Suppose we want the band gap of BaSrHf2O6 (Cmcm) to be 4.13 eV, give or take 0.02 eV. What share of Hf replaced by Zr is needed? Calculations with r2SCAN, using GPAW 26.7.0, will tell us. We are limited to a fixed set of settings here, namely 0, 25, 50, 75 and 100 %, so no other values can be chosen.

At 75 %, the first run comes out at 4.03 eV.

Since the result is too low and one point tells us nothing about the direction, we add a run at 100 %. This gives 3.95 eV.

The last two runs define a straight line, which crosses the target near 44 %. The closest setting on offer is 50 %. It gives 4.13 eV.

That is close enough to the target of 4.13 eV, and we can stop.